Using VASP with PBE+D3(BJ), the density of states near the Fermi level is calculated for one of 10 crystals of space group Imm2 after another, until one comes within 0.02 states/eV per atom of 0.22 states/eV per atom. Earlier calculations already give the mean nearest-neighbour distance for every candidate, as listed here.

```
candidate,mean nearest-neighbour distance (Å)
B3SbN4,1.48
VTeBrCl,2.49
B4AsN3,1.53
B4SbN3,1.49
AlB3Sb4,2.23
AlB3As2N2,1.77
VSBrCl,2.35
InAgBi,3.11
VBrClO,2.13
VSeBrCl,2.43
```

In earlier results for crystals of space group Imm2, the ones with a larger mean nearest-neighbour distance mostly had a higher density of states near the Fermi level as well. This serves as a guide for the search. The search starts with B4SbN3, which gives 0.29 states/eV per atom. Too high. Moving to a smaller mean nearest-neighbour distance, the next choice is B3SbN4 (1.48 Å), which yields 0.22 states/eV per atom. This crystal is within the tolerance, and the search is complete.